At which biaxial strain in the (111) plane does the minimum direct gap of LaAlO3 (cubic perovskite) come to 3.674 eV, within 0.020 eV? We find out with PBE+D3(BJ) in Quantum ESPRESSO 7.5. We restrict the search to the settings we can compute, which are 0, +1.5, +3 and +4.5 %.

We start at +1.5 %. The result is 3.528 eV. The result lies too low. A single run cannot show the trend. We test +3 % and get 3.398 eV.

Fit a straight line to the last two points. It predicts the target at about -0.2 %. At 0 %, the nearest setting, we obtain 3.667 eV. This is close enough. We end the search here.